We determine the biaxial strain in the (001) plane at which the strain normal to the plane of MgGe2SnN4 (Cm) reaches 1.7 % within 0.2 %, using PET-MAD-S 1.6+D3(BJ) calculations in UPET. Within this study, simulations are restricted to -2.4, -1.2, +1.2 and +2.4 %.

We start at -1.2 % and obtain 0.8 %.

The value so far is too low. Since a crystal that is stretched in a plane usually gets thinner across it, the next run uses -2.4 % and gives 1.6 %.

This value is within the tolerance, and the search stops here after two runs.